Goal: find, among 10 films with (001) faces that contain cobalt, a crystal with a net spin moment per atom of 1.679 μB, within 0.040 μB. We run WC in FLEUR on one candidate at a time. All structures had already been relaxed with PBEsol before these calculations.

Earlier calculations give us the density of states near the Fermi level for each candidate, listed here:

| candidate | crystal structure | film | DOS within 0.2 eV of the Fermi level (states/eV per atom) |
|---|---|---|---|
| Co(001) | fcc | 19.0 Å | 1.2 |
| Co4Pt2Rh3(001) | – | 12 Å, Pt at the surface | 1.5 |
| FeCo2(001) | – | 8 Å, Fe at the surface | 1.0 |
| Co4Rh3Ru2(001) | – | 12 Å, Ru at the surface | 1.5 |
| FeCo4Ru(001) | – | 8 Å, Ru at the surface | 1.2 |
| Co2Rh(001) | – | 12 Å, Co at the surface | 1.5 |
| Fe4Co(001) | I4/mmm | 14.1 Å | 1.1 |
| Co3Ni2(001) | C2/m | 11.6 Å | 1.2 |
| Fe2Co4Rh3(001) | – | 12 Å, Fe at the surface | 1.6 |
| CoAg(001) | – | 8 Å, Co at the surface | 1.7 |

Looking at earlier results for films with (001) faces that contain cobalt, we see that a higher density of states near the Fermi level usually comes with a smaller net spin moment per atom. That tells us where to look.

The first candidate is Fe4Co(001), which gives 2.373 μB. The value being too high, the search turns to Co4Pt2Rh3(001), which has a higher density of states near the Fermi level (1.5 states/eV per atom). Its calculated value is 0.917 μB. Since the result is below the target, we pick Co(001) with its lower density of states near the Fermi level of 1.2 states/eV per atom. That gives 1.661 μB. So this is the crystal we were looking for.